The aim of this part is to find the pressure at which the volume per atom of CoGe (P2_13) reaches 11.69 Å³, to within 0.06 Å³, using SevenNet-0 calculations in SevenNet. Only the settings 0, 5, 10, 15 and 20 GPa were available for the runs.

A first run was made at 5 GPa and gave 12.23 Å³. Physics gives a clear hint here: pressure lowers the volume per atom. With the value too high, the next setting to try was 10 GPa, and it produced 11.93 Å³.

According to a straight line through the last two points, the target lies at about 14.0 GPa. The nearest setting that can be used is 15 GPa, which gives 11.68 Å³. This meets the target of 11.69 Å³ within the tolerance, which brought the search to an end.